The aim is to identify the biaxial strain in the (001) plane for which the effective electron mass of Ba3Ti2O7 (Fmm2) equals 0.816 mₑ to within 0.009 mₑ. This is addressed by calculations with SIESTA 5.4.2 at the PBE level. The structures used here were obtained from a previous relaxation with PBEsol. Runs can be carried out at -1, 0, +1 and +2 % and at no other settings.

The initial run is performed at +1 % and gives 0.893 mₑ. This value is too high. Since a single run does not show in which direction the setting must be changed, a second calculation is performed at +2 %, which gives 0.982 mₑ. A straight line through the last two results reaches the target at about +0.1 %. The nearest available setting, 0 %, gives 0.837 mₑ. Although the last step was in the correct direction, it was too small. A run at −1 %, further along, yields 0.811 mₑ. The result therefore agrees with the target of 0.816 mₑ within the tolerance, so no further runs were made. In total, four runs were required.